The task: find the share of Te replaced by S at which Sn2Pb6Te3Se5 (Pm) has a lattice parameter b of 4.28 Å, within 0.01 Å. We use PBEsol in the unnamed plane-wave code for each run. Only a fixed set of settings can be run: 0, 33.3, 66.7 and 100 %.

Our first setting is 0 %. It gives 4.37 Å.

Since the first setting was at the end of the list and gave a value that is too high, the remaining settings all lie on one side. We take 66.7 %. The result is 4.28 Å. Good, that is within the tolerance. No more runs are needed.